We ask at which biaxial strain in the (0001) plane the minimum direct gap of Mo4Se5S3 (P3m1) reaches 2.62 eV within 0.02 eV, and answer this with PBE0@PBE calculations in GPAW. A relaxation with PBE+D3(BJ) provides the crystal structures used here. We compute this quantity only at -1.6, -0.8, 0, +0.8 and +1.6 %.

We start at 0 % and obtain 2.39 eV. The value falls short of the target. Since one run does not reveal the direction, we calculate a second point at +1.6 % and obtain 2.19 eV. From a linear estimate, the target lies at about -1.84 %. The nearest setting we can use is -1.6 %, and it yields 2.61 eV. This result lies within the tolerance, and the search ends.